**Searching among crystals that contain silver for a target formation energy**

Which of 12 crystals that contain silver has a formation energy of −0.413 eV/atom, within 0.020 eV/atom? To answer this, the formation energy was calculated one candidate at a time using HSE06 in VASP.

Earlier calculations provide the volume per atom of all the candidates, and these values are collected in the following table.

```
candidate    structure  volume per atom (Å³)
CdCuAgSiSe4        I-4                24.221
AlCd2AgS4        I-42m                23.412
AlGa3Ag4Te8         C2                30.824
AlCdAgTe3           Cm                32.350
AlAgS2           I-42d                21.343
AlAgTe2          P-4m2                30.773
Ga2CuAgO4        P-6m2                11.559
InCdAgSe3           Cc                28.558
NaGa2AgSe4         I-4                25.997
AlGa3Ag4Se8         C2                24.988
AlAgS2            P3m1                18.354
GaAgTe2          I-42d                30.847
```

The choice of candidates was guided by earlier results for crystals that contain silver, which show that those with a larger volume per atom mostly have a higher formation energy as well.

I started with AlAgTe2, and its formation energy comes out as −0.469 eV/atom.

As this is too low, a crystal with a larger volume per atom was needed, so GaAgTe2 (volume per atom of 30.847 Å³) came next and gave −0.403 eV/atom.

This meets the target: GaAgTe2 gives −0.403 eV/atom, after two runs in total.